The aim is to find the strain along [001] under uniaxial stress at which RbNbO3 (Amm2) has a minimum direct gap of 2.919 eV, within 0.020 eV. Each run is an LDA calculation in FLEUR MaX-R8.1. Structure relaxation was done separately, with PBEsol, before these calculations. Runs are possible at -2.4, -1.2, 0, +1.2 and +2.4 % only.

The search begins at +1.2 %, which gives 3.054 eV. This is above the target. One run does not show which way to go, so a second run is made at -1.2 %. It gives 2.801 eV. From the last two runs, a linear estimate gives roughly -0.1 %. The closest setting that can be used is 0 %. It yields 2.925 eV. This matches the target within tolerance. Three runs in total.